The task was to identify which of 10 crystals of space group Pmm2 has a maximum zone-centre phonon frequency without LO shift of 215.08 cm⁻¹ within 10.00 cm⁻¹. The maximum zone-centre phonon frequency without LO shift was computed successively for individual candidates with MACE-MPA-0 in MACE 0.3.16.

The candidates and their previously known mean atomic mass are as follows.

| candidate | mean atomic mass (u) |
|---|---|
| CoCu5Sn2 | 76.8 |
| Si11Ge | 31.8 |
| CdCuSeS | 71.7 |
| Ti2Al6Co2NiCu | 41.5 |
| Zr3Ti4VSi8 | 46.3 |
| ZnIn2Pd | 100.4 |
| Al4Ni2CuIr | 60.1 |
| TiNbCN | 41.7 |
| Al8AsP7 | 31.7 |
| FeCoNiPt | 92.1 |

Earlier results establish a tendency within crystals of space group Pmm2: those with a higher mean atomic mass mostly have a lower maximum zone-centre phonon frequency without LO shift. The candidates were chosen with this in mind. For Ti2Al6Co2NiCu, the first candidate, the calculation yields 379.37 cm⁻¹. With the value above the target, the search moved to CoCu5Sn2, a crystal with a higher mean atomic mass (76.8 u), which gives 208.90 cm⁻¹. The result lies within the tolerance, and this crystal is therefore the one sought.